Search among crystals that contain iron for a target mean nearest-neighbour distance

This search looked among 12 crystals that contain iron for one with a mean nearest-neighbour distance of 2.56 Å, within 0.03 Å. Candidates were calculated one after another using PBEsol in the unnamed code. The table below gives the known mean atomic mass of each candidate.

```
candidate           mean atomic mass (u)
FeSeO4 (Cmcm)                      33.14
La2TiFeO6 (P4/mmm)                 47.75
Ga2FeSe4 (P-42m)                   73.03
FePt (R-3m)                       125.46
ZrFeBC (P4mm)                      42.47
FeCo3Ge (Cmcm)                     61.05
FeCoPt6 (I4/mmm)                  160.66
Fe2Ni5Pd (I4/mmm)                  63.95
LaYFe2O6 (P-3m1)                   43.55
Fe9CoPt2 (P2/m)                    79.31
FeCo (R-3m)                        57.39
Mn2Fe2Co (Cm)                      56.10
```

In earlier results for crystals that contain iron, those with a higher mean atomic mass mostly also had a larger mean nearest-neighbour distance, and this trend guided the search. The search began with Fe9CoPt2, whose mean nearest-neighbour distance came out as 2.46 Å. To raise the value, a higher mean atomic mass was needed. FePt, with a mean atomic mass of 125.46 u, came next and gave 2.56 Å. With this, the crystal matching 2.56 Å had been found, after two runs.